# Density of Ba3SnS5 (I4/mcm) as a function of biaxial strain in the (001) plane

At which biaxial strain in the (001) plane does the density of Ba3SnS5 (I4/mcm) equal 4.52 g/cm³, within 0.01 g/cm³? The question is answered by PBEsol calculations in VASP. No settings other than 0, +1, +2 and +3 % are accessible to calculation.

A first calculation at 0 % gives a value of 4.57 g/cm³. At this stage the result was too high. It is known that stretching a crystal usually lowers its density. Accordingly, the search moved to +2 %, where the calculated value was 4.48 g/cm³.

Drawing a straight line through the two latest results gives about +1.1 % for the target. The run is made at +1 %, the nearest available setting, and yields 4.52 g/cm³. As this is within the tolerance of the target value, no further runs were made. The search required three runs.

A complete list of the runs, in the order in which they were made, is given in the table below.

\begin{tabular}{lr}
\hline
strain (\%) & density (g/cm³) \\
\hline
0 & 4.57 \\
2 & 4.48 \\
1 & 4.52 \\
\hline
\end{tabular}